### Setting the shortest interatomic distance of Fe2As (P4/nmm) through the choice of pressure

We seek the pressure at which the shortest interatomic distance of Fe2As (P4/nmm) reaches 2.338 Å within 0.003 Å, using calculations with PBEsol in the unnamed plane-wave code. Calculations are available only at 0, 0.3, 0.7, 1.5, 3, 5 and 7.5 GPa.

Starting at 0.7 GPa, the result is 2.347 Å. The result is too high. It is known that pressure usually brings the atoms closer together, which points to 3 GPa. The run at 3 GPa gives 2.320 Å. A straight line through the last two runs reaches the target at about 1.47 GPa. The nearest available setting, 1.5 GPa, gives 2.337 Å. This lies within tolerance, so the search stops after three runs.